# Search among crystals of space group P6_3/mmc for a target bulk modulus

Candidates are taken from 13 crystals of space group P6_3/mmc and calculated one by one with the unnamed plane-wave code at the PBE level, until one has a bulk modulus within 6.0 GPa of 29.2 GPa. For each candidate, the mean nearest-neighbour distance from earlier calculations is listed below.

| candidate | mean nearest-neighbour distance (Å) |
|---|---|
| GaN | 1.9195 |
| CuInS2 | 2.2655 |
| Li2AuP | 2.5277 |
| LaAs | 3.0106 |
| CsNiCl3 | 2.6726 |
| ScZn4InO7 | 2.0078 |
| GaInO3 | 2.0151 |
| GaInSe3 | 2.6292 |
| GaInS3 | 2.4818 |
| Na2S | 2.8485 |
| C | 1.5420 |
| GaInTe3 | 2.8572 |
| MgZn3 | 2.7998 |

The choice of the next candidate follows a trend seen in earlier results for crystals of space group P6_3/mmc: a larger mean nearest-neighbour distance mostly comes with a lower bulk modulus. The search starts with ScZn4InO7, which gives 134.3 GPa. Too high. Next candidate with a larger mean nearest-neighbour distance: GaInS3 (2.4818 Å), result 70.8 GPa. Linear estimate from the last two results: mean nearest-neighbour distance ≈ 2.7923 Å. Nearest remaining candidate: MgZn3 (2.7998 Å), result 59.7 GPa. The value is too high. Na2S, whose mean nearest-neighbour distance is larger at 2.8485 Å, is calculated next and gives 28.0 GPa. This crystal fits the search, which ends after four runs.